## Finding the share of Mg replaced by Zn at which MgF2 (P4_2/mnm) has the wanted mean nearest-neighbour distance

For MgF2 (P4_2/mnm), the task is to tune the share of Mg replaced by Zn until the mean nearest-neighbour distance is 1.998 Å, within 0.002 Å. Each setting is calculated with PBEsol in the unnamed plane-wave code. Only the settings 0, 25, 50, 75 and 100 % are available for runs.

Our first calculation was done at 100 %. It gives 2.027 Å. The first run already used the setting at the end of the range, and its value came out too high. Only settings on one side remain, so the next run used 75 %, which gave 2.010 Å.

The last two runs define a straight line that crosses the target at about 57 %. At 50 %, the closest setting we can use, the result is 2.003 Å. A straight line through the last two runs reaches the target at about 32 %. The nearest setting available is 25 %, and it gives 1.998 Å. This lies close enough to the target value of 1.998 Å, so no further runs are needed.